Search over share of Cr replaced by W for a target bulk modulus in Cr (bcc)

The objective was a bulk modulus of 247.53 GPa (tolerance 2.00 GPa) for Cr (bcc), adjusted through the share of Cr replaced by W. Runs were done in UPET with PET-OMAD-S. Only the settings 0, 25, 50, 75 and 100 % were available for runs.

Run one was done at 100 % and gave 294.70 GPa. The initial setting was at one end of the range, and the result was too high. All remaining candidates lay on one side of it. The next run used 50 % and gave 273.80 GPa.

The step had not gone far enough. Going on to 0 % gave 246.79 GPa. This was within the tolerance, and the search ended after three runs.